We set out to find which of 14 crystals of space group Cm has a density of 4.966 g/cm³, within 0.100 g/cm³, calculating the density with LDA in CP2K for one candidate at a time.

The table below gives the mean atomic mass of each candidate, which was known before the search began.

```
candidate	mean atomic mass (u)
ScGaO3	32.5
Sb4Te3Se3	110.7
Ge5C7	37.3
In7As2P3N2	76.8
AlGa2InSe6	75.5
GaCuI3Br	99.0
SiC	20.0
InTlN2	86.8
Al5Sb2As2P	55.9
AlGaBAs3	55.4
Mo3SeS5	58.6
AlCuI3Br	91.9
YAl2Ga2InAs6	70.6
InCuI3Br	106.5
```

Since earlier work on crystals of space group Cm found that a higher mean atomic mass usually accompanies a higher density, the candidates were chosen with this in mind. For Ge5C7, the first candidate, the density turned out to be 5.814 g/cm³. The result was too high. We therefore chose a candidate with a lower mean atomic mass, SiC with 20.0 u, and obtained 3.265 g/cm³. A linear estimate from the latest two points places the target at a mean atomic mass of about 31.5 u, and ScGaO3, whose mean atomic mass of 32.5 u is closest among those left, gave 4.972 g/cm³. This is the crystal that was sought, so the search ended here after three runs.